The task was to find which of 16 crystals that contain tellurium had a minimum direct gap of 1.9 eV, within 0.1 eV. The minimum direct gap was calculated with rSCAN in VASP 6.6.1 for one candidate at a time. Structural relaxation had been carried out earlier with PBE, and the relaxed structures were used as given.

Before the search, the mean atomic mass of every candidate was already known. The values are listed here.

| candidate | structure | mean atomic mass (u) |
|---|---|---|
| Sc2Ge2Te5 | Cm | 97 |
| Zn3HgTeSe2S | Pm | 89 |
| Ge3Sn2Te5 | C2/m | 109 |
| Mn2InAgTe4 | I-42m | 105 |
| Sn2PbTe2Se | P3m1 | 130 |
| GeSnTeS | Cm | 88 |
| MgZn5Te6 | Cm | 93 |
| Ba2Te3 | I4_1md | 131 |
| MgZnTe2 | P-4m2 | 86 |
| Mn2InCuTe4 | I-42m | 100 |
| MgTe | zinc blende | 76 |
| GeSn2Te2Se | P3m1 | 107 |
| MgHg2Te2Se | I-4m2 | 127 |
| Pb5Te4Se | C2/m | 163 |
| ZnCdTeSe | R3m | 96 |
| Sb2Te2Se | Pm | 116 |

We used a trend seen in earlier results for crystals that contain tellurium: a higher mean atomic mass mostly went with a smaller minimum direct gap. First, Mn2InAgTe4 was calculated, giving a minimum direct gap of 1.6 eV. With the result too low, we chose ZnCdTeSe, whose mean atomic mass of 96 u was lower. Its calculation gave 1.1 eV. With ZnCdTeSe, the result moved away from the target although the rule of thumb suggested otherwise, so the mean atomic mass was not the only factor at work. The search continued. Since the value was too low, the next candidate had a lower mean atomic mass. This was MgTe, with a mean atomic mass of 76 u, and it gave 2.9 eV. That was too high, so a crystal with a higher mean atomic mass came next: Zn3HgTeSe2S, whose mean atomic mass was 89 u. It gave 0.2 eV. A linear estimate based on the last two results gave a mean atomic mass of about 81 u. MgZnTe2, with 86 u, came nearest of the candidates left and gave 2.0 eV. At 2.0 eV, the result for MgZnTe2 met the target of 1.9 eV, and the search was complete after five runs.